Which of 10 crystals of four elements has a volume per atom of 13.69 Å³, within 0.10 Å³? Runs with PBE+U in VASP test one candidate at a time.

The candidates, with their known mean atomic mass:

| candidate | structure | mean atomic mass (u) |
|---|---|---|
| VMn3Sn2O8 | C2/m | 42 |
| Gd2Tb2Fe3C6 | R-3m | 67 |
| Sr6Mn3SnO14 | Amm2 | 43 |
| Na2Mn6AgO12 | P-3 | 32 |
| Eu2Ga2Co9Ru6 | R-3m | 83 |
| V2Cu3AgF12 | Cmmm | 35 |
| V8Mn2O15F5 | Amm2 | 28 |
| Ca2LuVO6 | P2_1/c | 40 |
| Ni2AgAuF7 | Imma | 50 |
| Na2MnB2O6 | R-3 | 20 |

The choice uses a trend seen before in crystals of four elements. Crystals of this kind with a higher mean atomic mass mostly have a larger volume per atom.

Start with V2Cu3AgF12. The run gives 13.54 Å³. Below the target. Next candidate: Ca2LuVO6, with a higher mean atomic mass of 40 u. Result: 12.27 Å³. The result of Ca2LuVO6 contradicts the rule of thumb. It lies further from the target. The mean atomic mass is not the only factor. The search goes on. To bring the value up, a crystal with a higher mean atomic mass is needed. Ni2AgAuF7, with a mean atomic mass of 50 u, gives 13.63 Å³. It matches 13.69 Å³ within the tolerance. The search ends with this crystal.